The question is which of 16 crystals of four elements has an effective electron mass of 0.23 mₑ, within 0.04 mₑ. I calculate the effective electron mass for one candidate at a time with PBEsol in VASP.

For each candidate the band gap is available from earlier calculations and is listed here.

```
candidate             band gap (eV)
CsAg2BrCl2 (P2_1/m)            1.93
MnZnCd2Te4 (Cm)                0.58
Na2ZnSnO4 (P-1)                1.87
RbKAu2O4 (Amm2)                1.44
B3BiSbAs (P3m1)                0.39
ZrSi4GeO12 (C2)                4.74
Zn3Cd2Te4Se (R3m)              0.52
MgZr2PbO6 (Pmm2)               2.73
Si3SnSe4S4 (P1)                1.68
BaSrHf2O6 (Imm2)               3.86
YSc2GaN4 (P1)                  0.65
Nb4Co4SiGe3 (P-43m)            1.01
Zn4AlInO7 (P6_3/mmc)           1.23
CsKPt4Se6 (R3m)                0.96
AlCuSeS (P-4)                  1.38
Zn3Cd3Te5Se (Cm)               0.31
```

I guide the choice by a trend seen in earlier results for crystals of four elements: those with a larger band gap mostly have a larger effective electron mass. I start with CsAg2BrCl2. Its effective electron mass comes out as 0.45 mₑ. The last value is too high. I continue with Zn4AlInO7, whose band gap of 1.23 eV is smaller, and get 0.22 mₑ. With this crystal the target is met, and I end the search after two runs.